## Finding the pressure that gives Hf4CN3 (I4/mmm) a target change in volume per atom

We look for the pressure at which Hf4CN3 (I4/mmm) has a change in volume per atom of -4.9 %, within 0.2 %, using PBEsol calculations in VASP. Calculations are available only at the following settings: 4, 8, 12 and 16 GPa.

The search begins at 12 GPa, with a result of -3.9 %. The value is above the target, but the direction is not yet known, so we try 16 GPa. This gives -5.0 %.

The result is close enough to the target of -4.9 %, and the search stops here. Between the runs, an interpolation places -4.9 % at about 15.64 GPa.